The task is to find the biaxial strain in the (001) plane that brings the mean nearest-neighbour distance of CoNi2Sn6 (I4/mmm) to 2.6396 Å, within 0.0020 Å, with PBEsol calculations in VASP 6.6.1. Runs could be performed at -2.4, -1.6, -0.8 and 0 % and at no other settings.

The first run, at 0 %, gives 2.6602 Å. Since stretching a crystal usually moves its atoms apart and the present value is too high, −0.8 % is the natural next setting. It yields 2.6522 Å. A linear estimate from the last two runs puts the target near −2.06 %. The closest setting available is −2.4 %, which gives 2.6362 Å. Since the target falls between the results at −2.4 % and −0.8 %, the next run is at −1.6 %, which gives 2.6442 Å. Between the neighbouring settings −2.4 % and −1.6 % the value passes through the target of 2.6396 Å, but neither result is within the tolerance. Of the two, −2.4 % comes closest, with 2.6362 Å. Interpolating linearly, the target would be reached near −2.06 %.